For TaC (rock salt), the pressure is varied until the volume per atom is within 0.020 Å³ of 10.896 Å³. The runs use PBEsol in Quantum ESPRESSO 7.5. No runs can be made at settings other than 0, 2.5, 5 and 7.5 GPa.

A first run at 2.5 GPa yields 10.858 Å³. The next run uses 0 GPa and gives 10.936 Å³. It was chosen because the value so far is too low and pressure lowers the volume per atom. None of the available settings reaches 10.896 Å³ within the tolerance. The target lies between the results of the adjacent settings 0 GPa and 2.5 GPa, and 2.5 GPa is the closer of the two at 10.858 Å³. Linear interpolation gives an estimate of about 1.3 GPa.